Locating a chosen band gap among crystals of space group Cm

The search concerns 11 crystals of space group Cm, and the goal is a band gap of 3.49 eV, within 0.10 eV. With HSE06@PBE in GPAW 26.7.0, the candidates are calculated one at a time. Geometries were taken from an earlier relaxation with PBEsol. As a guide, the known mean atomic mass of each candidate is collected in the table that follows.

| candidate | mean atomic mass (u) |
|---|---|
| Zn3Sn2Te4Se | 102.29 |
| Ge3Sn3Te3Se2S | 95.57 |
| Al3In2Sb2As3 | 77.89 |
| BiSbTe2Se | 132.98 |
| Al3InAs3N | 54.32 |
| Zn5SeS4 | 53.41 |
| Al3Ga3P2N4 | 34.01 |
| Al3InSbAs3 | 67.79 |
| AlIn2BN4 | 40.43 |
| Mg3Cd3Te5Se | 93.93 |
| Cd2Sn2SeS3 | 79.67 |

Within crystals of space group Cm, earlier results show the band gap mostly falling as the mean atomic mass rises, so that a higher mean atomic mass points to a smaller band gap. This guides the selection.

1. The first candidate is Al3In2Sb2As3, whose band gap comes out at 1.29 eV.
2. Being too low, the value points to a lower mean atomic mass. Accordingly, AlIn2BN4 (40.43 u) is calculated next, giving 1.75 eV.
3. This is too low, so a crystal with a lower mean atomic mass comes next: Al3Ga3P2N4, with 34.01 u. It gives 3.43 eV.

That matches the target of 3.49 eV within the tolerance, so this is the crystal that was looked for.